### Finding the pressure that gives Pt8Bi2Te (P4/mmm) the density we want

For Pt8Bi2Te (P4/mmm), we look for the pressure that brings the density to 17.74 g/cm³, within 0.02 g/cm³. Each run uses PBEsol in VASP. The runs are limited to 0, 1.5, 3 and 4.5 GPa, and nothing in between.

The first run, at 4.5 GPa, gives 18.02 g/cm³. Right now we are too high. Here the physics helps: pressure raises the density. That points us to 1.5 GPa, which gives 17.74 g/cm³. That falls inside the tolerance around the target, and we are done after two runs.